Setting the minimum direct gap of W3MoSe4S4 (Cm) by biaxial strain in the (100) plane

We want the biaxial strain in the (100) plane at which W3MoSe4S4 (Cm) has a minimum direct gap of 2.411 eV, give or take 0.009 eV. I used PBE0@PBE in GPAW 26.7.0 to find it. The structures were not relaxed with the method used here. That step was done with PBE+D3(BJ). The settings available to me are -1.6, -0.8, 0, +0.8 and +1.6 %, and nothing in between.

At 0 %, the first result is 2.482 eV. The value is above the target. With a single run the direction is unclear, so I tried +0.8 %. That gives 2.530 eV. Wrong direction. At -0.8 %, on the other side, the result is 2.430 eV. The direction was right, the distance too short. The next run, at -1.6 %, gives 2.386 eV. No setting meets the tolerance. -1.6 % and -0.8 % are neighbours, and the target of 2.411 eV falls between their results. Both miss it by too much. The nearest is -0.8 % at 2.430 eV. Interpolating linearly, the target would be reached near -1.15 %.